Which of 9 crystals that contain aluminium has a Debye temperature of 249 K, within 20 K? Calculations with PBE in VASP 6.6.1 answer this, one candidate at a time. For each of the candidates, the mean nearest-neighbour distance has been determined in previous calculations. The values are as follows.

```json
[
  {"candidate": "YScAlInN4 (P2/m)", "mean nearest-neighbour distance (Å)": 2.21},
  {"candidate": "Al3GaP4 (P-43m)", "mean nearest-neighbour distance (Å)": 2.38},
  {"candidate": "VAlO4 (Cmmm)", "mean nearest-neighbour distance (Å)": 1.88},
  {"candidate": "GaAlN2 (R-3m)", "mean nearest-neighbour distance (Å)": 2.07},
  {"candidate": "Ta2AlCu (Pmmm)", "mean nearest-neighbour distance (Å)": 2.78},
  {"candidate": "Al2CoCu (Heusler)", "mean nearest-neighbour distance (Å)": 2.53},
  {"candidate": "AlGa4InAs6 (C222)", "mean nearest-neighbour distance (Å)": 2.50},
  {"candidate": "Al2CdTe4 (spinel)", "mean nearest-neighbour distance (Å)": 2.83},
  {"candidate": "Al2GaInSb4 (Cm)", "mean nearest-neighbour distance (Å)": 2.71}
]
```

Earlier results for crystals that contain aluminium show that those with a larger mean nearest-neighbour distance mostly have a lower Debye temperature. This guides the choice among the candidates. A first calculation, for Al3GaP4, gives 504 K. Since the result exceeds the target, we turn to a larger mean nearest-neighbour distance and take Al2GaInSb4, with 2.71 Å, which gives 245 K. This meets the target 249 K within the tolerance, and the search among the crystals concludes after two runs.